We look among 13 crystals that contain sulfur for one whose mean nearest-neighbour distance is 2.66 Å, to within 0.02 Å. Each candidate is calculated separately with SevenNet-l3i5 in SevenNet.

For each candidate we already have the mean atomic mass:

| candidate | mean atomic mass (u) |
|---|---|
| Hf2S (P6_3/mmc) | 129.7 |
| CuAsS (Pnma) | 56.8 |
| Ba3PbS2O10 (Cm) | 52.7 |
| Tl3AsSe2S (Cm) | 125.4 |
| GaPd3BiS2 (R-3m) | 94.6 |
| ZnCuAgSnS4 (I-4) | 60.5 |
| LiTi4CuS8 (F-43m) | 37.0 |
| TiSn3Se2S6 (C2) | 62.9 |
| La2SO2 (P-3m1) | 68.4 |
| SrCa4S5 (R-3m) | 40.8 |
| Cd4SeS3 (P3m1) | 78.1 |
| Cd6Se5S (R3) | 91.8 |
| BaS (NiAs type) | 84.7 |

Earlier results for crystals that contain sulfur show that those with a higher mean atomic mass mostly have a larger mean nearest-neighbour distance. That guides the choice here.

The first crystal calculated is CuAsS. Result: 2.29 Å. The result is below the target, so we move to a higher mean atomic mass. Cd6Se5S has 91.8 u and gives 2.64 Å. That matches the target of 2.66 Å, so this crystal is the one, found after two runs.